The task is to find, among 12 crystals that contain antimony, a crystal with a shear modulus of 28 GPa. The tolerance is 1 GPa. The calculations use SevenNet-0 in SevenNet, one candidate at a time.

We already have the mean nearest-neighbour distance of each candidate from earlier calculations. The values are as follows.

```
candidate    structure  mean nearest-neighbour distance (Å)
NbSb3O10            Cm                                1.977
Al2B3Sb5          Imm2                                2.368
Ba3SrBiSb         Imm2                                3.530
RhSb3             Im-3                                2.646
AlGa3In2Sb6       P3m1                                2.731
AlB4Sb4N           R3m                                2.076
SrZrNi2Sb2         R3m                                2.665
In2SbP             R3m                                2.653
Ni2BiSb          P-6m2                                2.579
Sn2Sb2O7         Fd-3m                                2.145
GaIn2Sb2As        P3m1                                2.704
AlGa2SbAs2        P3m1                                2.509
```

For crystals that contain antimony, earlier results link mean nearest-neighbour distance and shear modulus. When the mean nearest-neighbour distance is larger, the shear modulus is mostly lower. This guides the search. The search begins with Ba3SrBiSb, which gives 9 GPa. This result is too low. A crystal with a smaller mean nearest-neighbour distance is tried next. That is AlGa3In2Sb6, with a mean nearest-neighbour distance of 2.731 Å. It gives 14 GPa. The value is too low. We therefore choose a crystal with a smaller mean nearest-neighbour distance. That crystal is Al2B3Sb5, with 2.368 Å. It gives 28 GPa. This crystal meets the target within the tolerance. No further candidates are needed.